At which biaxial strain in the (001) plane does the volume per atom of CeYCo4Si4 (C2/m) reach 15.181 Å³, within 0.030 Å³? I answer this with PBE calculations in CP2K. I can only run the calculations at -2, -1, 0 and +1 %, so the answer must be picked from these settings.

At -2 %, the first result is 14.558 Å³.

The value so far is too low. Since stretching a crystal usually gives it more volume, I know which side to search on, and I try -1 % next. It gives 14.756 Å³.

By a straight line through the two most recent points, the target lies at about +1.1 %. At +1 %, the closest setting I can use, I get 15.165 Å³.

This is within the tolerance of the target, so I stop here after three runs.

The following table gathers the runs described above, listed in the order I ran them.

```json
[
  {"strain (%)": -2, "volume per atom (Å³)": 14.558},
  {"strain (%)": -1, "volume per atom (Å³)": 14.756},
  {"strain (%)": 1, "volume per atom (Å³)": 15.165}
]
```